Which biaxial strain in the (001) plane gives YB6 (Pm-3m) a density of 3.593 g/cm³, within 0.010 g/cm³? Calculations with PET-MAD-S 1.6, carried out in UPET, settle this. Runs can be carried out at 0, +1.5, +3 and +4.5 %, and at no other setting.

The search begins at 0 %, which yields 3.791 g/cm³. So far the value is too high. The relevant fact is that stretching a crystal usually lowers its density. Accordingly, +1.5 % is tried next. Its result is 3.687 g/cm³. A linear estimate based on the two most recent runs gives about +2.9 %. The nearest setting available is +3 %, and the result there is 3.588 g/cm³. With this value the target is reached within the tolerance. The search is complete.